# Target band gap within a set of crystals that contain rubidium

Which of 12 crystals that contain rubidium has a band gap of 2.54 eV, within 0.20 eV? To answer this, candidates are calculated one after another using PW91 in GPAW 26.7.0. The crystal structures were relaxed beforehand with PBEsol, a different method from the one used for the values here.

For each candidate, the mean atomic mass is available in advance, as follows.

| candidate | mean atomic mass (u) |
|---|---|
| RbAlO2 (Fd-3m) | 36.11 |
| Rb3AuGe4 (Pmmn) | 92.99 |
| Rb2SnCl6 (Fm-3m) | 55.82 |
| RbMgF3 (cubic perovskite) | 33.35 |
| Rb2LiTe3 (Cmcm) | 93.45 |
| Rb2HgWF6 (Fm-3m) | 66.94 |
| RbBC7 (Amm2) | 20.04 |
| Rb2MgC2O6 (R-3m) | 28.66 |
| RbLiMgF4 (P4/mmm) | 27.53 |
| RbBe2BO3F2 (R32) | 22.26 |
| RbMgCuF4 (P4/mmm) | 35.62 |
| Cs3Rb3Au2Ge8 (Pmm2) | 101.88 |

In earlier work on crystals that contain rubidium, those with a higher mean atomic mass were mostly found to have a smaller band gap. Candidates are picked with this in mind.

1. Starting with Cs3Rb3Au2Ge8 gives a band gap of 0.78 eV.
2. Since the result is below the target, Rb3AuGe4 is chosen next for its lower mean atomic mass of 92.99 u. Its result is 0.88 eV.
3. The result lies below the target. The next choice, Rb2SnCl6, has a lower mean atomic mass of 55.82 u and gives 2.41 eV.

This is the crystal that was sought, and the search ends here.